Using VASP with PBE, we screen 12 crystals of space group P4/mmm one by one for a volume per atom of 31.45 Å³ within 0.80 Å³. The mean atomic mass, already known, is listed for each candidate:

```
candidate  mean atomic mass (u)
GeSn3Te4                 117.39
AlIn2                     85.54
LaZr                     115.07
Be4InN                    27.48
ScGa4                     64.77
Ti3CuBr                   57.41
MnSi                      41.51
KHgF2                     69.42
TaPb                     194.07
Zn4BeO                    47.76
KZrN                      48.11
Sb2Se                    107.50
```

Earlier results for crystals of space group P4/mmm show that a higher mean atomic mass mostly goes with a larger volume per atom, which guides the choice.

First, KHgF2 is calculated: 19.83 Å³.

Since the value lies below the target, we turn to LaZr, whose mean atomic mass is higher at 115.07 u. It gives 28.59 Å³.

A linear estimate places the target near a mean atomic mass of 129.97 u. The closest remaining candidate, GeSn3Te4 at 117.39 u, yields 31.55 Å³.

This crystal fulfils the requirement, and the search is complete after three runs.